The task: find the share of Hf replaced by Zr that gives Hf2N2O (Cm) a density of 7.061 g/cm³, within 0.300 g/cm³. We calculate with MACE-MPA-0+D3(BJ) in MACE. Our data set gives results at 0, 16.7, 50, 83.3 and 100 % only.

We start at 100 %. The result is 6.127 g/cm³. With the first run placed at the extreme end of the range and its result too low, the search could only move in one direction. 83.3 % was therefore tried next, giving 6.985 g/cm³. At 83.3 % we get 6.985 g/cm³. That meets the target, after two runs in total.